Screening sheets that contain tellurium for a wanted interlayer binding energy

For a set of 9 sheets that contain tellurium, the task is to find one with an interlayer binding energy of 0.4445 J/m², within 0.0100 J/m². Candidates are calculated one by one with r2SCAN+D3(BJ) in VASP 6.6.1.

Earlier calculations give the following values of layer spacing for the candidates.

| candidate | form | layer spacing (Å) |
|---|---|---|
| BiSbTe2Se | parallel, Te over Sb | 10.423 |
| Bi2TeSe2 | turned 180°, Se over Se | 11.009 |
| Bi2Te2S | turned 180°, Te over Te | 11.077 |
| Ti2PTe2 | parallel, Te over P | 9.672 |
| BiSbTe2S | turned 180°, Te over Te | 10.137 |
| Bi2Te2Se | parallel, Te over Te | 10.234 |
| NbTeSe | parallel, Se over a hollow | 6.705 |
| GaInTe2 | parallel, Te over a hollow | 8.741 |
| Ga2TeSe | parallel, Te over Ga | 8.268 |

For sheets that contain tellurium, earlier results show that a larger layer spacing mostly goes with a lower interlayer binding energy, and the choice of candidates followed this trend. The first calculation, for Bi2Te2Se, gives 0.3155 J/m². Since the value is too low, the next candidate is Ga2TeSe, with a smaller layer spacing of 8.268 Å. Its result is 0.2472 J/m². Contrary to the rule of thumb, the result for Ga2TeSe is further from the target. This means the layer spacing is not all that counts, and another candidate is needed. Since the value is too low, the next candidate is NbTeSe, with a smaller layer spacing of 6.705 Å. Its result is 0.4406 J/m². The search stopped here, since this crystal gives the required value within the tolerance.